Which of the crystals of space group I-4 has the maximum zone-centre phonon frequency without LO shift we want

We're looking through 12 crystals of space group I-4 for a maximum zone-centre phonon frequency without LO shift of 677.03 cm⁻¹, with a tolerance of 30.00 cm⁻¹. The maximum zone-centre phonon frequency without LO shift of each candidate is calculated with r2SCAN in VASP 6.6.1 as we go. From earlier calculations we already know the volume per atom of each candidate:

```
candidate	volume per atom (Å³)
BeSO4	11.5
Ga4Sb2AsP	24.9
BPO4	10.5
TlCu2BSe4	21.1
Si9Sn	21.3
Si9C	17.6
GaInAg2S4	23.0
In4Sb2AsP	30.9
InCdAgSiSe4	28.8
BeTeO4	14.8
AlPO4	15.4
Ga2CdSe4	26.1
```

Earlier results for crystals of space group I-4 show that those with a larger volume per atom mostly have a lower maximum zone-centre phonon frequency without LO shift, so we use that to choose.

Our first calculation is for BeSO4, which comes to 1107.03 cm⁻¹. The value is too high. A crystal with a larger volume per atom is taken next, TlCu2BSe4 (21.1 Å³), and gives 511.95 cm⁻¹. A linear estimate from the last two results suggests a volume per atom of roughly 18.4 Å³. The nearest remaining candidate is Si9C, with 17.6 Å³, and it gives 688.21 cm⁻¹. Here we have it: this crystal is the one we wanted.